# Finding the strain along [100] under uniaxial stress that gives MgCuO2 (P2_1/m) the wanted transverse strain

The aim is to find the strain along [100] under uniaxial stress at which MgCuO2 (P2_1/m) reaches a transverse strain of 0.12 %, to within 0.02 %. We use PBEsol calculations, run in VASP 6.6.1. The workflow supports runs at -2, -1, +1 and +2 % and at no other settings.

To begin with, we calculate at -2 % and get 0.26 %.

So far the result is too high. We know that a crystal that is stretched in one direction usually shrinks across it, and that points the search toward +1 %. The run with +1 % gave -0.11 %.

Following a straight line through the last two runs, the target falls at about -0.9 %. So the next run is at -1 %, the nearest available setting, giving 0.12 %.

That is within the tolerance, so the search stops here.